For Ba2HfTiO6 (P4/mmm), we look for the biaxial strain in the (100) plane that brings the strain normal to the plane to -0.85 %, allowing a tolerance of 0.20 %. Each run is a MACE-MPA-0 calculation in MACE. The settings open to us are limited to -3, -1.5, +1.5 and +3 %, so only these can be considered.

We start with -1.5 % and obtain 0.98 %.

We know that a crystal that is stretched in a plane usually gets thinner across it. With the current value too high, this points to +1.5 % as the next setting, and the run there gives -0.92 %.

The result is within the tolerance of the target value, so no further runs are needed. In total the search took two runs.

To hit -0.85 % exactly, interpolation between the runs suggests a setting of about +1.39 %.